## Finding a crystal with a given band gap among crystals that contain aluminium

Using ABINIT with PBEsol, the band gap was computed candidate by candidate to find which of 9 crystals that contain aluminium comes to 1.250 eV within 0.100 eV. From earlier calculations, the formation energy is already known for every candidate. These values are collected below.

| candidate | structure | formation energy (eV/atom) |
|---|---|---|
| AlPN2 | P-4m2 | -0.185 |
| ScAl2InO6 | Imm2 | -2.790 |
| AlInBN3 | P2_1 | -0.792 |
| AlSb | rock salt | 0.017 |
| YAl2GaO6 | R3 | -2.888 |
| Sc3AlGaInN6 | Cm | -1.198 |
| CsRbAl2Cl6 | F-43m | -1.572 |
| AlGaSbAs | R3m | -0.231 |
| Sc2AlGaSe6 | R3 | -1.143 |

The choice of candidates was guided by earlier results for crystals that contain aluminium, in which those with a higher formation energy mostly show a smaller band gap.

1. To begin, AlInBN3 is taken, giving a band gap of 2.345 eV.
2. As the value is above the target, AlSb is chosen next for its higher formation energy of 0.017 eV/atom, and it gives 0.000 eV.
3. From a straight line through the two most recent results, the target corresponds to a formation energy of roughly -0.414 eV/atom. The nearest remaining candidate, AlGaSbAs (-0.231 eV/atom), gives 0.385 eV.

No crystal meeting the criterion was found. Taken together, the computed results and the search rule place the required formation energy between -0.792 eV/atom and -0.231 eV/atom, and none of the candidates not yet computed lies in this window. The nearest value obtained was 0.385 eV, for AlGaSbAs.